Screening crystals of three elements for a chosen band gap

Among 12 crystals of three elements, one with a band gap of 1.639 eV, within 0.200 eV, is sought. Candidates are calculated one at a time with mBJ in VASP. The calculations start from structures relaxed earlier with PBE.

For all candidates, the mean atomic mass is known in advance:

| candidate | mean atomic mass (u) |
|---|---|
| Al3InAs4 (Pm) | 61.9 |
| TiGeO3 (P4mm) | 33.7 |
| In2CdTe4 (I-4) | 121.8 |
| Na3HfF8 (Cmcm) | 33.3 |
| Ge2SiN4 (Cc) | 32.8 |
| LiAg3I4 (C2/m) | 104.8 |
| Ta2Pb2O7 (Fd-3m) | 80.8 |
| CsBSe3 (P2_1/c) | 76.1 |
| Zr3TiSe8 (Amm2) | 79.4 |
| ScGaO3 (R32) | 32.5 |
| Al5GaN6 (P3m1) | 24.1 |
| Mg3As2O8 (P2_1/c) | 27.0 |

In crystals of three elements, as earlier results show, the band gap mostly falls as the mean atomic mass rises, being smaller where the mean atomic mass is higher, and the choice follows this.

First, Ge2SiN4 is calculated, giving 3.504 eV.

Since the result lies above the target, the next candidate should have a higher mean atomic mass. The choice is Al3InAs4 (61.9 u), giving 1.791 eV.

This crystal matches the target, and the search ends here.